# Picking a crystal by its median optical transition energy from crystals that contain magnesium

Among 8 crystals that contain magnesium, which reaches a median optical transition energy of 7.80 eV to within 0.10 eV? VASP calculations with HSE06, one candidate at a time, will tell. Table: band gap of each candidate, from earlier calculations.

```
candidate,structure,band gap (eV)
Mg2AsP7,P1,1.086
Mg5HgSe2S4,P3m1,2.237
Mg3BN3,P4/mmm,1.323
Mg4GaInAg2S8,Amm2,3.101
MgP4,P2_1/c,1.209
MgO,rock salt,6.564
MgAs4,P2_1/c,0.695
MgCuAgSiSe4,I-4,1.876
```

The band gap serves as a guide here, since earlier results for crystals that contain magnesium show that a larger band gap mostly comes with a higher median optical transition energy. The calculation for Mg5HgSe2S4, the first candidate, yields 7.52 eV. The result is below the target. We move to a larger band gap and take Mg4GaInAg2S8 (3.101 eV), which gives 7.73 eV. This crystal is the one sought, and the search ends here.